Among 10 crystals that contain sulfur, find one with a maximum zone-centre phonon frequency without LO shift of 219.07 cm⁻¹ (tolerance 8.00 cm⁻¹). Calculations: SevenNet-0 in SevenNet 0.13.0, one candidate per run. Previous calculations provide the mean nearest-neighbour distance for each candidate, listed below.

```
candidate,mean nearest-neighbour distance (Å)
TaNb3S8 (P2/m),2.401
Zn6Hg2SeS7 (P3m1),2.389
Hg4Te2SeS (Pm),2.691
Rb2S (antifluorite),3.394
ZnBe3SO3 (Pm),1.723
Si2P2S (Cmc2_1),2.190
Zn8Te3Se3S2 (Pmm2),2.511
Mg3HgSe2S2 (P3m1),2.522
Zr3HfS8 (Amm2),2.584
Cd3PbS4 (R3m),2.607
```

For crystals that contain sulfur, previous calculations show mean nearest-neighbour distance and maximum zone-centre phonon frequency without LO shift mostly moving in opposite directions: a larger mean nearest-neighbour distance, a lower maximum zone-centre phonon frequency without LO shift. The choice follows from that.

First candidate ZnBe3SO3, result 882.95 cm⁻¹. Above the target. A larger mean nearest-neighbour distance is tried with Rb2S (3.394 Å), which gives 111.94 cm⁻¹. Too low. A smaller mean nearest-neighbour distance should help, so the next candidate is Hg4Te2SeS, with a mean nearest-neighbour distance of 2.691 Å. It gives 222.30 cm⁻¹. This crystal fits, so the search stops.